Question: at which pressure does the lattice parameter a of Cu3SeO2 (P-6m2) reach 3.448 Å, within 0.004 Å? Calculations with PBEsol in GPAW answer it. Runs are possible only at 0, 2.5, 5 and 7.5 GPa.

At 5 GPa, the first result is 3.424 Å. Because pressure usually shortens the lattice parameters, a value that is too low calls for a step toward 0 GPa. That run yields 3.475 Å. By a straight line through the two latest runs, the target falls at about 2.6 GPa. The closest setting, 2.5 GPa, yields 3.448 Å. This lies within the tolerance, so the search ends after three runs.